At which share of Ni replaced by Ru does the density of Ni4SiGe (Pmn2_1) reach 8.093 g/cm³, within 0.100 g/cm³? I ran MACE-MPA-0 calculations in MACE to find out. Calculations were possible at 0, 25, 62.5, 75 and 100 %, and at no other settings.

Starting point 100 %, result 10.267 g/cm³. The value from the first run is too high, and that run used the end setting of the range. So the only settings worth trying are on the opposite side. With 62.5 % the result is 9.582 g/cm³. That moved toward the target but fell short. The next run, at 25 %, gives 8.692 g/cm³. Still short of the target in the right direction, so I continued to 0 % and got 8.115 g/cm³. That meets the target of 8.093 g/cm³ within the tolerance. The search is finished.